Calculations with PBEsol in VASP 6.6.1 are used to answer one question: at which pressure does HfB2 (P6/mmm) reach a mean nearest-neighbour distance of 2.0255 Å, within 0.0020 Å? The available settings are limited to 0, 4, 8, 12 and 16 GPa. Other settings cannot be computed.

We start at 0 GPa. The result is 2.0356 Å.

Here the result is too high. Since pressure usually brings the atoms closer together, we can tell where to look rather than guess. The next run uses 4 GPa, and it yields 2.0259 Å.

We are now within the tolerance, and the search is complete.